# Selecting from crystals that contain magnesium by shear modulus

Among 11 crystals that contain magnesium, one with a shear modulus of 11 GPa, within 2 GPa, is sought. Candidates are calculated one at a time with PBEsol in VASP 6.6.1. Known values of formation energy from earlier calculations:

```json
[
  {"candidate": "Mg3SeS2", "structure": "Imm2", "formation energy (eV/atom)": -1.34},
  {"candidate": "Mg6SbAs2P", "structure": "Fmm2", "formation energy (eV/atom)": -0.50},
  {"candidate": "MgZnS2", "structure": "P-4m2", "formation energy (eV/atom)": -1.10},
  {"candidate": "Li2MgAg", "structure": "P4/mmm", "formation energy (eV/atom)": -0.15},
  {"candidate": "Mg2Ga3InO8", "structure": "R-3m", "formation energy (eV/atom)": -2.16},
  {"candidate": "Mg3ZnSe4", "structure": "Cmmm", "formation energy (eV/atom)": -1.04},
  {"candidate": "MgZnCd2Te4", "structure": "Cm", "formation energy (eV/atom)": -0.48},
  {"candidate": "Mg3CuO4", "structure": "Pm-3m", "formation energy (eV/atom)": -2.27},
  {"candidate": "MgScSe2I", "structure": "I-4m2", "formation energy (eV/atom)": -1.23},
  {"candidate": "MgZnO2", "structure": "P3m1", "formation energy (eV/atom)": -2.10},
  {"candidate": "Mg6P3Br2Cl", "structure": "R32", "formation energy (eV/atom)": -0.83}
]
```

The choice is guided by earlier results for crystals that contain magnesium: where the formation energy is higher, values of shear modulus are mostly lower. The first candidate is MgZnO2, with a shear modulus of 43 GPa. This is more than the target, which points toward a higher formation energy. MgScSe2I, with −1.23 eV/atom, gives 12 GPa. This is the crystal that was looked for, and the search ends.